The task is to find which of 12 crystals that contain magnesium has a density of 3.9 g/cm³, within 0.1 g/cm³. The density is calculated for one candidate at a time, with r2SCAN+SOC in the unnamed plane-wave code. The table below lists the known mean atomic mass of each candidate.

```
candidate         structure  mean atomic mass (u)
Mg2GaAgTe4            I-42m                    92
Mg5ZnTe6              P-31m                    79
Y3Mg2Al               P-3m1                    57
MgAu3              P6_3/mmc                   154
MgCuSn         half-Heusler                    69
Y3Mg2In               P-3m1                    72
MgZnTe2               P-31m                    86
MgCdHgSe3              P3m1                    96
MgZnSi2Sb2As2            C2                    67
MgSiN2                I-42d                    20
MgCd5Te3Se3            P3m1                   101
MgTiO3                  R-3                    24
```

Within crystals that contain magnesium, the density is mostly higher where the mean atomic mass is higher. This rule from earlier results directs the search.

Candidate 1 is MgAu3, with a density of 14.9 g/cm³. The target is lower than this. A lower mean atomic mass is needed. MgTiO3, with 24 u, yields 3.9 g/cm³. The tolerance is met. The search ends after two runs.